Among 13 crystals that contain gallium, the aim is to find one with an effective hole mass of 0.85 mₑ, within 0.03 mₑ, calculating one candidate at a time with revPBE+D3(BJ) in CP2K. The crystal structures had been relaxed beforehand with PBEsol.

For each candidate, the band gap is already known from earlier calculations and is given in the following table.

| candidate | band gap (eV) |
|---|---|
| AlGa2In2P5 (R3m) | 1.00 |
| Al3GaInAs5 (Imm2) | 1.03 |
| Al4GaAs4P (R3m) | 1.36 |
| Al4GaInN6 (P3m1) | 1.58 |
| LiGaTeS (R3m) | 1.54 |
| Al2Ga2InAs5 (I-4m2) | 0.73 |
| GaCu2BTe4 (I-4) | 0.80 |
| SrGa2As2 (P2_1/c) | 1.05 |
| GaInN2 (Cm) | 0.57 |
| Al3GaInSb5 (Imm2) | 0.69 |
| GaCu2BS4 (I-4) | 1.85 |
| Al3GaInP5 (Imm2) | 1.51 |
| AlGaIn2S6 (P-6m2) | 0.38 |

Among crystals that contain gallium, a larger band gap has mostly gone with a larger effective hole mass in earlier results, and the choice of candidates follows this. With LiGaTeS as the first candidate, the result is 0.34 mₑ. Since the value is too low, a crystal with a larger band gap is chosen next. This is GaCu2BS4, with 1.85 eV, and it gives 0.87 mₑ. This meets the target: GaCu2BS4 gives 0.87 mₑ, reached after two runs.